### Control of the strain along [001] under uniaxial stress to set the mean nearest-neighbour distance of ZrTiSiGe (Pmmm)

At which strain along [001] under uniaxial stress does ZrTiSiGe (Pmmm) attain a mean nearest-neighbour distance of 2.6767 Å (tolerance 0.0009 Å)? This is addressed with PET-MAD-S 1.6 calculations performed in UPET. Calculations are available only at the following settings: 0, +1, +2 and +3 %.

An initial run at 0 % gives 2.6891 Å.
With the first result, obtained at the end of the range, exceeding the target, the remaining candidates all lie on one side. +1 % follows and yields 2.6826 Å.
Taking the last two results as linear gives about +1.9 % for the target. The nearest available setting is +2 %, with 2.6767 Å.
This meets the target of 2.6767 Å within tolerance, and the search stops.